Finding a crystal with the wanted maximum zone-centre phonon frequency without LO shift among crystals that contain chlorine

The target was a maximum zone-centre phonon frequency without LO shift of 365.58 cm⁻¹, within 9.00 cm⁻¹, and the candidates were 8 crystals that contain chlorine. I calculated them one at a time with SevenNet-l3i5 in SevenNet. For each candidate, the volume per atom from earlier calculations is shown in the table.

```
candidate    structure  volume per atom (Å³)
Bi2SCl2O         P-4m2                  22.4
Bi2SeCl2O        P-4m2                  23.6
CuBiCl4           Cmmm                  27.6
BaCNClO         P2_1/m                  20.3
Ba2ClOF           Cmme                  27.0
Bi2TeCl2O        P-4m2                  24.9
Na4MnTe2Cl2     I4/mmm                  26.7
RbAgCl2          P-3m1                  28.9
```

Earlier results for crystals that contain chlorine showed that those with a larger volume per atom mostly had a lower maximum zone-centre phonon frequency without LO shift, so I used that to guide the choice.

The search began with Bi2TeCl2O, for which I got 212.85 cm⁻¹. The result fell short, so the next pick was Bi2SeCl2O, which has a smaller volume per atom (23.6 Å³). That gave 250.03 cm⁻¹. Since the value was too low, I went for Bi2SCl2O, with a smaller volume per atom of 22.4 Å³. It came out at 368.30 cm⁻¹. The result was within the tolerance, so the search among the crystals ended here after three runs.